We seek the biaxial strain in the (001) plane at which TiSiGe (C2/c) has a mean nearest-neighbour distance of 2.568 Å, within 0.001 Å. The calculations use PBEsol in VASP 6.6.1. The available settings are -1.6, -0.8, 0, +0.8 and +1.6 %. No others can be used.

A run at 0 % comes first. It returns 2.563 Å.

The value so far is too low. We know that stretching a crystal usually moves its atoms apart. The next setting is therefore +1.6 %. It gives 2.568 Å. This is within the tolerance. The search ends.